Dependence of the volume per atom of Zn2AlGa3O8 (R-3m) on the biaxial strain in the (0001) plane

The aim here is to find the biaxial strain in the (0001) plane that gives Zn2AlGa3O8 (R-3m) a volume per atom of 10.27 Å³ within 0.02 Å³. All calculations were done with PBEsol in VASP 6.6.1. Only -1.5, -0.75, 0, +0.75 and +1.5 % can be used as settings.

I started at 0 %, which gives 10.17 Å³.

I found the value to be too low. As stretching a crystal usually gives it more volume, the next setting to try was +1.5 %, and it gave 10.38 Å³.

A linear estimate from the last two points gives about +0.71 %, so I chose the nearest available setting, +0.75 %. This yields 10.28 Å³.

This is within the tolerance of the target, so I stopped the search here.